Finding the pressure that gives YAgSeO (R3m) its target density

This memo tracks a search: for YAgSeO (R3m), what pressure brings the density to 7.34 g/cm³ within 0.05 g/cm³? Each run uses PET-OMAD-S in UPET. We can run the calculations at 0, 4, 8, 12 and 16 GPa and at no other settings.

The first run, at 0 GPa, gives 6.73 g/cm³.

So far the result is too low. We know that pressure raises the density, so that points to 4 GPa as the next setting. It gives 7.07 g/cm³.

A linear estimate from the last two points puts the target near 7.2 GPa, so we run the closest setting, 8 GPa, and get 7.35 g/cm³.

The search ends here, since this is within the tolerance. Total: three runs.